## Finding the biaxial strain in the (001) plane at which GaP (zinc blende) reaches a target density

Sought: the biaxial strain in the (001) plane that brings the density of GaP (zinc blende) to 4.130 g/cm³, within 0.007 g/cm³. Each run uses PBEsol in VASP 6.6.1. Runs are restricted to -1.6, -0.8, 0, +0.8 and +1.6 %, and the search is confined to these settings.

At 0 %, the first calculation gives 4.165 g/cm³. It is known that stretching a crystal usually lowers its density. Because the current value is too high, the next run used +0.8 % and obtained 4.129 g/cm³. Since the result is within the tolerance, the search ends. Interpolating between the runs places exactly 4.130 g/cm³ near +0.778 %.